The task is to find, among 10 crystals of space group P-1 that contain chlorine, a crystal whose density is 3.55 g/cm³, with a tolerance of 0.05 g/cm³. Each candidate is calculated in turn using PBE+D3(BJ) in VASP. For each candidate we already know the mean atomic mass, as listed below.

```
candidate	mean atomic mass (u)
HfTiCl8	51
Mg2ZnCdCl8	42
SbI3Cl8	66
MgZnBr3Cl	61
AlInAg2Cl8	53
Cd3Br2Cl4	71
ZrHfCl8	55
LiAgAu2Cl8	66
ZrTiCl8	42
AgAsCl4	54
```

Since earlier results for crystals of space group P-1 that contain chlorine show the density mostly to be higher when the mean atomic mass is higher, the candidates are chosen with this in mind. First, HfTiCl8 is calculated, giving 3.25 g/cm³. That is too low, so the next candidate is a crystal with a higher mean atomic mass: ZrHfCl8, whose mean atomic mass is 55 u. It gives 3.35 g/cm³. From the last two results, a straight line suggests a mean atomic mass of about 63 u. The remaining candidate closest to this is MgZnBr3Cl (61 u), giving 4.05 g/cm³. This brings the search to a close after three runs. The target was 3.55 g/cm³, and the results indicate that the wanted crystal should have a mean atomic mass between 55 u and 61 u. Since no untried candidate lies between these values, nothing further is computed. The best approach came from ZrHfCl8, at 3.35 g/cm³.